This section identifies which of 11 crystals that contain oxygen has a band gap of 2.58 eV, within 0.10 eV. We calculated candidates one by one with PBEsol in VASP 6.6.1.

We list below the formation energy of each candidate. The values come from earlier calculations.

| candidate | formation energy (eV/atom) |
|---|---|
| BaO (NiAs type) | −2.64 |
| KLaHfSnO6 (P4/mmm) | −2.82 |
| Ca4SeO3 (Pm-3m) | −2.43 |
| ZrHf2Pb3O9 (Cmmm) | −2.60 |
| BaSr2Hf3O9 (P4/mmm) | −3.48 |
| ZnIn4CdO8 (F-43m) | −1.55 |
| ScAl3O6 (Pm) | −3.03 |
| Ga3O4 (Fd-3m) | −1.71 |
| La2TeSO2 (Aem2) | −2.59 |
| Y2Sc4O9 (R3) | −3.58 |
| Bi8Te3SeO8 (C2/m) | −0.99 |

Earlier results for crystals that contain oxygen show that those with a higher formation energy mostly have a smaller band gap. We used this to guide the choice. For La2TeSO2, the first candidate, the band gap is 0.00 eV. To raise the result, we chose Y2Sc4O9, whose formation energy is lower (−3.58 eV/atom). This gives 3.65 eV. A straight line through the last two results points to a formation energy near −3.29 eV/atom. The nearest candidate left is BaSr2Hf3O9 (−3.48 eV/atom), and it gives 3.60 eV. The result exceeds the target. KLaHfSnO6, with its higher formation energy of −2.82 eV/atom, gives 2.54 eV. This is the crystal that was sought.